# Finding the right biaxial strain in the (110) plane for a chosen minimum optical phonon frequency in Pt3Sn (Cu3Au type)

We look for the biaxial strain in the (110) plane that gives Pt3Sn (Cu3Au type) a minimum optical phonon frequency of 88 cm⁻¹, within 1 cm⁻¹. Each run is a PBEsol calculation in the unnamed code. Runs were possible at a fixed set of settings only. These were -2.25, -1.5, -0.75 and 0 %.

A first calculation at 0 % gives 91 cm⁻¹. The search began at an extreme setting. The result came out too high. Only settings on one side can bring it down, so -0.75 % is next. The new value is 88 cm⁻¹. This is close enough to the target of 88 cm⁻¹. The search stops after two runs.